### Dependence of the density of BaSrHf2O6 (P4/mmm) on strain along [001] under uniaxial stress

A target density of 8.014 g/cm³ for BaSrHf2O6 (P4/mmm), within 0.005 g/cm³, is approached by varying the strain along [001] under uniaxial stress, with each run computed using r2SCAN in VASP. The search was confined to the discrete settings -1, -0.5, 0, +0.5 and +1 %.

A value of 7.990 g/cm³ results from the initial calculation at -0.5 %.

Because stretching a crystal usually lowers its density and the current value was too low, -1 % was chosen for the next run, giving 8.014 g/cm³.

The search is concluded at -1 %, where 8.014 g/cm³ meets the target. Two runs were performed in total.